Dependence of the minimum direct gap of Sc2AlN3 (I4/mmm) on the biaxial strain in the (110) plane and choice of a working point

Target: a minimum direct gap of 0.425 eV for Sc2AlN3 (I4/mmm), within 0.003 eV, reached by adjusting the biaxial strain in the (110) plane. Method: PBE, in VASP 6.6.1. Calculations are available only at the following settings: -2.4, -1.2, 0, +1.2 and +2.4 %.

The first run, at +2.4 %, gives 0.453 eV. The value obtained at the extreme setting used first is too high. This leaves only the settings on one side to be examined, beginning with +1.2 %, for which the calculation gives 0.431 eV.

Since the last step fell short, the search continues in the same direction to -1.2 %, which gives 0.351 eV. The runs at -1.2 % and +1.2 % fall on either side of the target, so we try 0 % between them and obtain 0.414 eV. The target of 0.425 eV lies between the results for 0 % and +1.2 %, which are neighbouring settings, but neither result is within the tolerance. The closest is +1.2 %, with 0.431 eV. A straight line between the two results reaches the target at about +0.8 %.